The task is to identify which of 13 crystals that contain thallium has a mean nearest-neighbour distance of 2.57 Å, within 0.01 Å. The mean nearest-neighbour distance is calculated with PBE+D3(BJ) in GPAW, one candidate at a time. The mean atomic mass of each candidate is already known and is listed below.

```
candidate,structure,mean atomic mass (u)
LuTlPI,R3m,134
Al2Tl2Se3S,P3m1,91
GaTlSeS,P-6m2,96
GaTlSeS,R3m,96
LuTlCu2,Heusler,127
InTlSe3,R3m,111
InTlS3,R3m,83
GaTlS2,P-6m2,85
GaTlTeSe,P3m1,120
Ga2Tl2Se3S,P3m1,102
GaTlTeSe,P-3m1,120
VTlP2Br2,P-6m2,80
GaTlTeSe,R3m,120
```

For crystals that contain thallium, earlier results indicate that the mean nearest-neighbour distance is mostly larger where the mean atomic mass is higher. This trend is used to choose the next candidate.

The search begins with GaTlSeS (R3m), which gives 2.54 Å. As the result falls short of the target, the next candidate should have a higher mean atomic mass. Ga2Tl2Se3S, at 102 u, is chosen and yields 2.57 Å. This result matches the target within the tolerance, so the crystal is the one being looked for. The search required two runs.